On the thickness of a film with (110) faces required for a given band gap of BN (zinc blende)

The task is to find the thickness of a film with (110) faces at which the band gap of BN (zinc blende) reaches 3.65 eV, within 0.02 eV. This is answered by calculations with HSEsol in the unnamed code. The structures entering these calculations were taken from an earlier relaxation with PBE. Only the settings 3.8, 6.4, 9 and 11.5 Å are available for the runs.

The initial calculation at 6.4 Å yields 3.60 eV. As the value falls short of the target and one point gives no direction, a second calculation is carried out at 9 Å. It yields 3.66 eV. This is within the tolerance, and the search ends here.